Sought here is the thickness of a film with (11-20) faces at which GeSiC2 (R3m) attains a mean nearest-neighbour distance of 1.6841 Å, within 0.0030 Å, as calculated with PET-MAD-S 1.6 in UPET. Runs are restricted to 4.7, 6.3, 7.9 and 9.5 Å, and no intermediate settings can be computed.

At 4.7 Å, the first run gives 1.6602 Å. Because the opening run already used the outermost setting and came out too low, the search could move in one direction only. The next run used 7.9 Å, with the result 1.7022 Å. At 6.3 Å, between 4.7 Å and 7.9 Å, where the target is bracketed, the value is 1.6855 Å. The target of 1.6841 Å is met within the tolerance, and no further runs are needed.

In the table that follows, each run is given in the order in which it was performed.

```
thickness (Å),mean nearest-neighbour distance (Å)
4.7,1.6602
7.9,1.7022
6.3,1.6855
```